At which pressure does the volume per atom of In5Cu6Ag (P3m1) come to 16.2 Å³, within 0.1 Å³? I used r2SCAN calculations in VASP to find out. Only the settings 0, 2, 4 and 8 GPa are open to calculation here.

A first calculation at 2 GPa gives 17.3 Å³.

So far the value is too high. Since pressure lowers the volume per atom, I moved to 4 GPa, which gives 16.9 Å³.

Drawing a straight line through the last two points puts the target at about 7.5 GPa. At 8 GPa, the closest available setting, the result is 16.2 Å³.

The result meets the target of 16.2 Å³ within the tolerance, so the search ends after three runs.